For LaLuO3 (P3m1), the strain along [0001] under uniaxial stress giving a volume per atom of 14.68 Å³, within 0.01 Å³, was sought. The runs used r2SCAN in VASP. Runs were available for -1, 0, +1 and +2 %, and only for these.

The first run, at +2 %, gave 14.76 Å³. The result up to this point was too high, and stretching a crystal usually gives it more volume. The search accordingly moved to +1 %, where the value was 14.68 Å³. This was within the tolerance, and the search ended after two runs.